Among 13 crystals of space group P-3m1, we seek one whose elastic constant C12 is 37.97 GPa, to within 5.00 GPa. Runs in UPET 0.3.1 with PET-OMat-S give the elastic constant C12 candidate by candidate.

From earlier calculations, the candidates have the following mean nearest-neighbour distances:

```
candidate  mean nearest-neighbour distance (Å)
TiCrSb2                                 2.7517
SrTi2Si2                                2.7142
CrAuSe2                                 2.6661
Hf2TiCrN4                               2.1996
TiMoN2                                  2.1480
CuAu3Sn4                                2.7611
InFe2Rh3                                2.6041
Fe2Ni9Pt                                2.4886
Ta2MoC3                                 2.2157
Hf2TaC3                                 2.2790
Ni2Ag3                                  2.5621
In3Co2Ni                                2.7069
Mg3TeSe2                                2.8145
```

Earlier results on crystals of space group P-3m1 guide the selection. Where the mean nearest-neighbour distance is larger, the elastic constant C12 is mostly lower.

The candidate InFe2Rh3 goes first and gives 130.85 GPa.

Since the value is too high, we choose Mg3TeSe2, whose mean nearest-neighbour distance is larger at 2.8145 Å. Its result is 30.43 GPa.

The last two results, joined by a straight line, call for a mean nearest-neighbour distance near 2.7987 Å. Among the candidates left, CuAu3Sn4 at 2.7611 Å comes nearest and gives 58.50 GPa.

After three runs, no candidate remains in the expected range. Judging by the results and the rule behind the search, the wanted crystal should have a mean nearest-neighbour distance between 2.7611 Å and 2.8145 Å. No untried crystal lies there. The closest result comes from Mg3TeSe2, with 30.43 GPa.